### Si2Ge3Sn3 (P3m1): density against pressure

Problem: find the pressure for which the density of Si2Ge3Sn3 (P3m1) equals 4.93 g/cm³ within a tolerance of 0.03 g/cm³. Calculations use PET-OMat-S in UPET 0.3.1. Consider only 0, 1.5, 3 and 6 GPa, since runs at any other setting are not possible here.

The run at 0 GPa returns 4.79 g/cm³. The current result is too low. It is known that pressure raises the density. The search therefore moves to 3 GPa, which gives 5.07 g/cm³. A linear estimate based on the last two runs gives about 1.5 GPa. At 1.5 GPa, the nearest available setting, the result is 4.94 g/cm³. The tolerance is satisfied, and the search is complete.

For reference, every run is collected in the following table, in order of execution.

| pressure (GPa) | density (g/cm³) |
|---|---|
| 0 | 4.79 |
| 3 | 5.07 |
| 1.5 | 4.94 |